# Finding the biaxial strain in the (0001) plane that gives MoTeSe (P6_3mc) the wanted band gap

For MoTeSe (P6_3mc), we search for the biaxial strain in the (0001) plane that gives a band gap of 0.88 eV within 0.01 eV, calculating each setting with GLLB-SC in GPAW 26.7.0. Before the calculations, all structures were relaxed with a different method, PBE+D3(BJ). Keep in mind that calculations are available only at -1.6, -0.8, 0, +0.8 and +1.6 %, so the answer has to be one of these settings.

At 0 %, the first calculation yields 0.91 eV. This is too high, and one run does not tell us which way to go. A second run at −1.6 % gives 0.99 eV. Drawing a straight line through the last two results, we expect the target at about +0.60 %. The nearest setting we can use is +0.8 %, and it gives 0.88 eV. This is within the tolerance, so the search stops here.